The task: find the biaxial strain in the (100) plane at which PdPt3Si4 (Pm) has a volume per atom of 15.21 Å³, to within 0.03 Å³. Each run is a PBEsol calculation in VASP. Keep in mind that runs can be done at 0, +1.2, +2.4 and +3.6 % and nowhere in between.

The first run, at +3.6 %, gives 15.39 Å³. The value is too high. Since stretching a crystal usually gives it more volume, the next setting to try is +2.4 %, which gives 15.20 Å³.

That is close enough to 15.21 Å³, so we stop. For exactly 15.21 Å³, interpolation between the runs gives about +2.46 %.